The search covers 9 crystals of space group Pmm2. Transverse speed of sound is calculated successively with PET-OMat-S in UPET 0.3.1 until a value within 0.09 km/s of 2.58 km/s is found.

The volume per atom of each candidate is known from earlier calculations:

| candidate | volume per atom (Å³) |
|---|---|
| TaVCN | 10.1 |
| ZrWN2 | 11.2 |
| V2SnPbH2 | 13.6 |
| TaNb3N4 | 11.1 |
| NiIrSi2 | 12.8 |
| MnPdS2 | 19.3 |
| NiCu5Sn2 | 14.1 |
| Mn2CoNi | 10.6 |
| NiPdSi2 | 13.0 |

For crystals of space group Pmm2, earlier results indicate that the transverse speed of sound is mostly lower where the volume per atom is larger. Candidates are selected accordingly. The search starts with V2SnPbH2, which gives 2.06 km/s. The value is too low. Mn2CoNi, whose volume per atom is smaller at 10.6 Å³, is calculated next and gives 3.30 km/s. Linear estimate from the last two results: volume per atom ≈ 12.3 Å³. Nearest remaining candidate: NiIrSi2 (12.8 Å³), result 2.93 km/s. Above target. A candidate with a larger volume per atom is taken: NiPdSi2, volume per atom = 13.0 Å³, giving 2.74 km/s. The search ended without a match. Based on the results so far and the rule that guided the search, the wanted crystal should have a volume per atom between 13.0 Å³ and 13.6 Å³. None of the untried candidates lies in that range. The closest result was that of NiPdSi2, at 2.74 km/s.